**Screening crystals of space group I4mm that contain germanium by formation energy**

Among 12 crystals of space group I4mm that contain germanium, we looked for one with a formation energy of -0.247 eV/atom, allowing 0.020 eV/atom, and evaluated the candidates one by one with PBE in CP2K. The table below lists the mean nearest-neighbour distance of each candidate, as known from earlier calculations.

```
candidate  mean nearest-neighbour distance (Å)
Ti2VSi5Ge                                 2.63
VSiGe                                     2.60
Ti2GePbO6                                 1.96
VMo2Si5Ge                                 2.60
LuCo2SiGe                                 2.41
VW2Si5Ge                                  2.60
LaCo2SiGe                                 2.48
PtMoGe                                    2.77
HfMoGe                                    2.79
MoSiGe                                    2.64
YCu2SiGe                                  2.53
LaRhGe3                                   2.62
```

Among crystals of space group I4mm that contain germanium, a larger mean nearest-neighbour distance has mostly gone with a higher formation energy in earlier results, and this guides which candidate to try. The first candidate is YCu2SiGe, whose formation energy comes out as -0.528 eV/atom. As this falls short of the target, we moved to Ti2VSi5Ge, a crystal with a larger mean nearest-neighbour distance (2.63 Å), which gives -0.300 eV/atom. Joining the last two results by a straight line suggests a mean nearest-neighbour distance of roughly 2.65 Å. The closest remaining candidate is MoSiGe, at 2.64 Å, which yields -0.236 eV/atom. That is close enough to the target, -0.247 eV/atom, and the search ends with this crystal after three runs.